# Control of mean nearest-neighbour distance in HfWN2 (P-6m2) by strain along [0001] under uniaxial stress

The aim is to find the strain along [0001] under uniaxial stress at which HfWN2 (P-6m2) has a mean nearest-neighbour distance of 2.185 Å, within 0.001 Å. The mean nearest-neighbour distance is calculated with PBEsol in GPAW. Calculations are available only at -1.2, 0, +1.2 and +2.4 %.

At +1.2 %, the first run yields 2.195 Å. It is known that stretching a crystal usually moves its atoms apart. With the value so far too high, the search moves to -1.2 %, which yields 2.185 Å. With this result inside the tolerance, the search is complete after two runs.